Among 10 films that contain magnesium, we looked for a crystal whose ionisation energy came to 5.62 eV, to within 0.03 eV, running PBEsol in Quantum ESPRESSO 7.5 for one candidate at a time. The structures we used had already been relaxed with PBE, a different method from the one used here. The table below gave the band gap for every candidate, taken from earlier calculations.

```
candidate        crystal structure    film  band gap (eV)
Mg2PCl(11-20)                 P3m1   7.9 Å            1.5
MgGeO3(100)                   C2/m  11.6 Å            1.7
MgSiAs2(010)                Pna2_1  12.6 Å            1.3
MgSiO3(10-11)                  R-3   7.9 Å            3.2
MgO(0001)                 P6_3/mmc   8.5 Å            3.3
MgSiN2(110)                  I-42d   9.8 Å            2.6
MgHgTeSe(11-20)                R3m  13.5 Å            0.9
MgZnO2(110)                 P4/mmm  10.7 Å            1.2
Mg2ZnCdO4(110)                P4mm  11.1 Å            0.9
MgHf2O5(001)                  Cmcm  15.7 Å            3.6
```

Among films that contain magnesium, earlier results showed a larger band gap mostly going with a higher ionisation energy, and that guided which candidate we picked.

1. Our first calculation was for MgSiO3(10-11) and gave an ionisation energy of 5.56 eV.
2. It was too low, so we went for a crystal with a larger band gap. That was MgO(0001), at 3.3 eV, and it came out at 5.61 eV.

So this crystal was the one, and the search ended.